Calculations with PW91 in VASP 6.6.1 determine the pressure that brings the Fermi velocity of TiN (rock salt) to 7.01 ×10⁵ m/s within 0.01 ×10⁵ m/s. Of all settings, only 0, 1.5, 3, 4.5 and 6 GPa can be used for runs.

Run 1 at 0 GPa: 6.90 ×10⁵ m/s.

With the value from the extreme setting too low, the search moves inward to 1.5 GPa, which gives 6.94 ×10⁵ m/s.

By a straight line through the last two runs, the target lies at about 4.1 GPa. Run at 4.5 GPa, the nearest available: 7.02 ×10⁵ m/s.

That matches 7.01 ×10⁵ m/s within tolerance, and the search stops here, after three runs.